**Finding the biaxial strain in the (001) plane that gives Cu8SeSO2 (F-43m) a chosen minimum direct gap**

We want the minimum direct gap of Cu8SeSO2 (F-43m) to come to 0.98 eV, within 0.02 eV, and ask which biaxial strain in the (001) plane achieves this. The answer comes from PBEsol calculations in VASP. The choice is restricted to -3, -2, -1 and 0 %, since these are the only settings at which a run can be made.

The search opens with a run at 0 %, which gives 1.18 eV. Starting at an end of the range gave a value that was too high. That leaves a single direction to search in, and the next choice is −1 %. It yields 1.11 eV. A linear estimate from the last two runs puts the target near −2.9 %. The nearest setting we can use is −3 %, and it gives 0.85 eV. The last two points, joined by a straight line, reach the target at about −2.0 %. At −2 %, the nearest setting, the result is 0.98 eV. This result lies within the tolerance, which completes the search.

The following table summarizes each run described so far, keeping the order in which they were made.

| strain (%) | minimum direct gap (eV) |
|---|---|
| 0 | 1.18 |
| −1 | 1.11 |
| −3 | 0.85 |
| −2 | 0.98 |